## Pressure that gives Na2S (P6_3/mmc) the wanted mean nearest-neighbour distance

The goal is a mean nearest-neighbour distance of 2.806 Å for Na2S (P6_3/mmc), within 0.007 Å. The setting varied is the pressure. Calculations use PBE in Quantum ESPRESSO 7.5. Calculations are restricted to the settings 0, 2, 4 and 8 GPa.

The starting setting is 0 GPa. The calculated value there is 2.848 Å. The value so far is too high. Since pressure usually brings the atoms closer together, the next setting is taken from the side this points to. That setting is 4 GPa. It gives 2.772 Å.

Fitting a straight line to the last two runs gives an estimate of 2.2 GPa. The run is made at 2 GPa, the nearest available setting. The result is 2.806 Å. The result is close enough to the target. The search finishes after three runs.